Among 14 crystals that contain nitrogen, I am looking for one with a density of 2.7 g/cm³, within 0.2 g/cm³. I calculate the density one candidate at a time with PBE in VASP 6.6.1.

The following table lists the known mean atomic mass for each candidate.

```
candidate,structure,mean atomic mass (u)
TaZnAl2N4,P3m1,45
Ca3WN4,Pm-3m,45
VN,I4mm,32
In2SbN3,I4mm,66
Ca2SiN2,P4/mmm,27
B5N,Cmmm,11
Mg3Sn2N2,Immm,48
Rb3Sc2N3,P4mm,49
Ga2InN3,I-4m2,49
Si4N,P6/mmm,25
ZrAl5N6,P-3m1,26
La3N,P6_3/mmc,108
Ta2SiN2,R-3m,84
Si7N,P6_3mc,26
```

I used a trend from earlier results for crystals that contain nitrogen. Those with a higher mean atomic mass mostly also have a higher density. Starting with Mg3Sn2N2, I get 4.5 g/cm³ for the density. Since the result is too high, I moved to VN, whose mean atomic mass is lower at 32 u. The result is 6.1 g/cm³. For VN the value moved the wrong way, contrary to what the rule of thumb suggests. So the mean atomic mass does not decide everything, and I carry on. Since the result is too high, I moved to B5N, whose mean atomic mass is lower at 11 u. The result is 1.7 g/cm³. A straight line through the last two results puts the target at a mean atomic mass of about 16 u. Of the remaining candidates, Si4N comes nearest (25 u), and it gives 2.7 g/cm³. This is the crystal I was looking for, so the search ends after four runs.